Finding a wanted change in volume per atom among point defects in crystals that contain arsenic

Which of 14 point defects in crystals that contain arsenic has a change in volume per atom of 1.3 %, within 0.2 %? The change in volume per atom is calculated one candidate at a time with PBE in GPAW 26.7.0. The following table gives the distance to the site's neighbours of every candidate. The values come from earlier calculations.

```
candidate,crystal structure,defect,mean distance to neighbours (Å)
In4As3P,P-42m,"8.33% S, +1.6% biaxial strain in the (001) plane",2.7037
AlAs,zinc blende,6.25% Zn,2.4760
FeAs2,Pnnm,25% P,2.3171
AlGa2SbAs2,P3m1,"Pb-doped, cell of 24 atoms",2.8263
GaAlAs2,Pmn2_1,"Pb-doped, cell of 32 atoms",2.7791
BAs,I-4m2,"6.25% C, −0.8% biaxial strain in the (001) plane",2.0738
AlTlAsP,P3m1,25% Sn,2.8675
Ga2SbAs,P-4m2,"In-doped, cell of 32 atoms",2.7307
B2AsN,P-4m2,"S-doped, cell of 32 atoms",1.9361
AlGa3Sb3As,P3m1,16.7% Se,2.5806
Al2AsP,P3m1,"Ge-doped, +1.2% biaxial strain in the (0001) plane, cell of 36 atoms",2.4768
Al3SbAs2,I-4m2,"Sn-doped, cell of 30 atoms",2.6381
AlCuAsBr,I2_12_12_1,"12.5% Pb, −1.6% biaxial strain in the (001) plane",3.0393
Zr2Fe2AsI,R3m,"S-doped, cell of 24 atoms",2.7596
```

In earlier results for point defects in crystals that contain arsenic, distance to the site's neighbours and change in volume per atom mostly rise together. We pick candidates with this in mind.

The first candidate is AlCuAsBr with 12.5% Pb. Its change in volume per atom comes out at 7.6 %.

This is too high. A crystal with a smaller distance to the site's neighbours is next: FeAs2 with 25% P, with 2.3171 Å. It gives -4.2 %.

Linear estimate: a distance to the site's neighbours of about 2.6537 Å. Nearest candidate left: Sn-doped Al3SbAs2, with 2.6381 Å. Result: 0.2 %.

Drawing a straight line through the last two results gives a distance to the site's neighbours near 2.7184 Å. Next is In-doped Ga2SbAs, with 2.7307 Å. It gives 1.2 %.

That is within the tolerance, so this crystal is the one sought. The search took four runs.